# Biaxial strain in its plane needed for a chosen maximum zone-centre phonon frequency without LO shift in SnTeSe (single layer)

Question: at which biaxial strain in its plane does the maximum zone-centre phonon frequency without LO shift of SnTeSe (single layer) reach 208.14 cm⁻¹, within 0.40 cm⁻¹? We answer this with PBEsol calculations in GPAW. Only the settings 0, +1.2, +2.4 and +3.6 % are available for runs.

The first run, at 0 %, gives 216.81 cm⁻¹. The opening run used one end of the settings. Its value is above what we want. Only the settings on one side can help now. With +1.2 %, the result is 213.33 cm⁻¹. We moved in the right direction but fell short. So we go on to +2.4 %. The result is 210.62 cm⁻¹. A straight line through the last two runs reaches the target at about +3.5 %. The nearest available setting is +3.6 %, which gives 208.18 cm⁻¹. This value is close enough to the target of 208.14 cm⁻¹. The search took four runs.